Among 10 crystals of space group P3m1, the aim was to find one with a longitudinal speed of sound of 7.5 km/s, within 0.1 km/s. Each candidate was calculated separately with PET-OMAD-S in UPET. The following table gives the mean nearest-neighbour distance of the candidates, which had been calculated earlier.

| candidate | mean nearest-neighbour distance (Å) |
|---|---|
| Ga2BSbAs2 | 2.29 |
| Al2InSbAs2 | 2.54 |
| ZrNb2CN2 | 2.21 |
| Al2Ga4Sb3P3 | 2.45 |
| Zn3HgTe4 | 2.65 |
| Nb2WCN2 | 2.19 |
| Ga3InAsP3 | 2.39 |
| TiNb2CN2 | 2.16 |
| AlIn3N4 | 2.05 |
| HfNb2CN2 | 2.21 |

Among crystals of space group P3m1, a larger mean nearest-neighbour distance had mostly come with a lower longitudinal speed of sound in earlier results, so this trend was followed when picking candidates.

1. The first candidate was Al2InSbAs2, with a calculated longitudinal speed of sound of 4.4 km/s.
2. Since the result was below the target, I moved to a smaller mean nearest-neighbour distance and took TiNb2CN2 (2.16 Å). This gave 8.0 km/s.
3. Because the result was too high, the search turned to a larger mean nearest-neighbour distance. HfNb2CN2, with a mean nearest-neighbour distance of 2.21 Å, gave 6.7 km/s.
4. From a straight line through the last two results, the target corresponded to a mean nearest-neighbour distance of about 2.18 Å. Among the candidates left, Nb2WCN2 was nearest at 2.19 Å. Its result was 7.4 km/s.

Since this was close enough to 7.5 km/s, this crystal was the one looked for and the search ended after four runs.